Screening sheets that contain tin for a given electron affinity

This section describes how I searched 13 sheets that contain tin for an electron affinity of 4.3 eV (within 0.1 eV), computing the electron affinity for each candidate in turn with PBE in GPAW. The table below gives the band gap of every candidate, taken from earlier calculations.

| candidate | band gap (eV) |
|---|---|
| Hg2SnBr6 | 1.665 |
| SnBi2Te4 | 0.741 |
| GeSn2Sb6Te12 | 0.643 |
| Sn2Pb2S3O | 1.761 |
| SiGeSn2Se4S4 | 0.471 |
| ZnSn2O3 | 2.010 |
| Mg2SnBr6 | 2.979 |
| CrSnTe3 | 0.310 |
| Sn4TeSeS2 | 0.660 |
| CdSn2PbCl8 | 2.763 |
| Zr2PtSnSe8 | 0.428 |
| Sn2Pb2SO3 | 1.919 |
| GeSn2S6 | 1.287 |

In earlier results for sheets that contain tin, the ones whose band gap is larger mostly have an electron affinity that is smaller. This trend, which I apply only within sheets that contain tin, guided the choice. The first candidate is Sn2Pb2SO3, whose electron affinity comes out as 2.5 eV. Because this is too low, I picked Zr2PtSnSe8 next, with a smaller band gap (0.428 eV). The calculation yields 5.2 eV. From a linear estimate based on the last two results, the target corresponds to a band gap near 0.925 eV. The closest remaining candidate is SnBi2Te4, with 0.741 eV. Its result is 4.4 eV. The search therefore ends here, with this crystal as the one sought.